The question is at which pressure the maximum zone-centre phonon frequency without LO shift of HgO2 (Pa-3) reaches 980.7 cm⁻¹, within 3.0 cm⁻¹. It is answered by calculations with HSE06 in the unnamed plane-wave code. At settings other than 0, 5, 10 and 15 GPa, no runs could be done.

At 5 GPa, the first calculation yields 943.0 cm⁻¹. Being too low, the result calls for a change of setting whose direction is not yet known. The run at 10 GPa gives 962.6 cm⁻¹.

A straight line through the last two runs reaches the target at about 14.6 GPa. The nearest available setting is 15 GPa, which gives 980.3 cm⁻¹. Since this value satisfies the tolerance, the search terminates after three runs.